# Which of the crystals that contain antimony has the wanted minimum direct gap

The task is to find which of 11 crystals that contain antimony has a minimum direct gap of 2.2 eV, to within 0.1 eV. We work through the candidates one by one. The calculations use mBJ in VASP 6.6.1. The crystal structures were relaxed with PBEsol before these calculations.

Below is the known mean atomic mass for each candidate.

| candidate | mean atomic mass (u) |
|---|---|
| Ga2InSb3 (R3) | 103 |
| InAlSb2 (P-4m2) | 96 |
| In4SbAs2P (P-42m) | 95 |
| AlGa3SbAs3 (Pm) | 73 |
| LuPdSb (half-Heusler) | 134 |
| AgSbO3 (R-3) | 56 |
| CdSb2O6 (P-31m) | 50 |
| Li2CuSb (F-43m) | 50 |
| Al2In2SbP3 (Cmm2) | 62 |
| InNi2SbO6 (R3) | 45 |
| Al2GaSb2P (P3m1) | 66 |

For crystals that contain antimony, earlier results show that the mean atomic mass and the minimum direct gap mostly move in opposite ways. So a higher mean atomic mass points to a smaller minimum direct gap. I chose candidates with this in mind. For Al2GaSb2P, the first candidate, we get 0.8 eV. The result is below the target. The next candidate should have a lower mean atomic mass. We choose InNi2SbO6, at 45 u. It gives 2.1 eV. It meets the target within the tolerance. The search needed two runs to find this crystal.